Screening crystals that contain barium by volume per atom

We look among 9 crystals that contain barium for one whose volume per atom is 13.033 Å³, to within 0.400 Å³. Each candidate is calculated separately with PET-OMat-S in UPET.

Each candidate with its mean atomic mass, which we already have:

```
candidate          structure  mean atomic mass (u)
BaTiO3      cubic perovskite                  46.6
Ba2ZnWO6               Fm-3m                  62.0
BaVS3               P6_3/mmc                  56.9
BaSrHfSnO6             F-43m                  61.8
BaZn2Ni                  R3m                  81.7
BaCaCoWO6              F-43m                  51.6
BaSrPCl               P4/mmm                  72.8
Ba3ZrHf2O9            P4/mmm                  66.9
Ba2NbFeO6               Pmm2                  51.9
```

The choice is guided by earlier results for crystals that contain barium, in which a higher mean atomic mass mostly meant a larger volume per atom. Starting with Ba3ZrHf2O9, we get a volume per atom of 14.948 Å³. Above target. Next is BaSrHfSnO6, with a lower mean atomic mass of 61.8 u. Result: 14.383 Å³. A linear estimate puts the required mean atomic mass at about 49.6 u. Among the remaining crystals BaCaCoWO6, at 51.6 u, is nearest. Its result is 13.192 Å³. That fits, so the search stops with this crystal after three runs.